The task is to find the isotropic strain at which Cu3SbS4 (I-42m) has a volume per atom of 19.3 Å³, within 0.1 Å³. I use PBEsol calculations in the unnamed code for it. The available runs cover 0, +0.75, +1.5, +2.25 and +3 %, with nothing in between.

At 0 %, the first run comes out at 18.9 Å³. The value so far is too low. Since a stretched lattice has more volume per atom, I move to +0.75 %, which gives 19.4 Å³. It falls within the tolerance, which ends the search after two runs. Interpolating between the results, I estimate exactly 19.3 Å³ at about +0.600 %.